## Selecting among crystals that contain calcium by formation energy

This section looks for one among 12 crystals that contain calcium with a formation energy of -0.59 eV/atom, within 0.10 eV/atom. Candidates are calculated one at a time with LAK in VASP 6.6.1. The following table collects known values. It lists the mean nearest-neighbour distance of each candidate, as found in earlier calculations.

```
candidate   structure  mean nearest-neighbour distance (Å)
Ca3InO          Pm-3m                                2.659
Ca2LaGeP         P4mm                                2.821
Ca2ZrPbO6       Fm-3m                                2.246
Ca2TiSnO6       Fm-3m                                2.122
Ca2ZrHfO6       Fm-3m                                2.221
Ca2ZrSnO6       Fm-3m                                2.201
BaCaMg4As4       P2/m                                2.775
CaMgTe4        P2_1/c                                2.897
Ca2AlSb          Amm2                                3.019
K2Ca2BiAs        P4mm                                3.202
CaCo2Ge2       I4/mmm                                2.501
CaZnO2           R-3m                                2.259
```

The choice is guided by earlier results. For crystals that contain calcium, those with a larger mean nearest-neighbour distance mostly show a higher formation energy.

The first candidate is Ca2ZrPbO6. Its formation energy comes out as -2.58 eV/atom. Since this is too low, CaMgTe4 is chosen next. Its mean nearest-neighbour distance, 2.897 Å, is larger. It gives -0.87 eV/atom. A linear estimate from the last two results places the target near a mean nearest-neighbour distance of 3.004 Å. The closest remaining candidate is Ca2AlSb (3.019 Å). It gives -0.59 eV/atom. This crystal fits. Three runs were made in all.